### Share of Mg replaced by Sc and the Young's modulus of MgB2 (P6/mmm)

At which share of Mg replaced by Sc does the Young's modulus of MgB2 (P6/mmm) reach 320 GPa, within 6 GPa? Calculations with PET-OMAD-S in UPET answer this. We can compute results at 0, 25, 50, 75 and 100 %, and at no other setting.

The search begins at 50 %, with a result of 350 GPa.

This is too high. One run does not show which way to go. So a second run is made at 75 %. It gives 379 GPa.

Drawing a straight line through the last two results gives about 24 %. The run at 25 %, the nearest setting, yields 322 GPa.

This meets the target of 320 GPa within the tolerance. The search ends after three runs.